Picking out one of the crystals of space group R3m with a given volume per atom

We have 9 crystals of space group R3m and want the one whose volume per atom is 30.82 Å³, within 0.50 Å³. Each candidate gets its own PET-OMAD-S calculation in UPET 0.3.1, one after another. The table below gives the mean atomic mass, which we already have for each candidate.

```
candidate   mean atomic mass (u)
ScAgSeS                    65.96
Zn2TeS                     72.60
In2BiP                    117.40
SiSn2C                     69.38
Ag4HgRh2Si                108.25
Al2In2Sb3N                 82.86
Cu4TeSeS2                  65.61
AlGaBiAs                   95.15
MgHgTeSe                  107.87
```

Earlier results for crystals of space group R3m show that a higher mean atomic mass mostly goes with a larger volume per atom, and we use that to pick the next candidate. The first calculation is for Al2In2Sb3N, and the result is 26.33 Å³. We're below the target, so we pick AlGaBiAs, whose mean atomic mass of 95.15 u is higher. That gives 27.22 Å³. Since that is too low, Ag4HgRh2Si, with a higher mean atomic mass of 108.25 u, is next. Result: 15.63 Å³. For Ag4HgRh2Si the rule of thumb fails, and the result drifts away from the target. So the mean atomic mass isn't everything, and we carry on. Since that is too low, In2BiP, with a higher mean atomic mass of 117.40 u, is next. Result: 31.16 Å³. That matches the target of 30.82 Å³, so this is the crystal the search was after.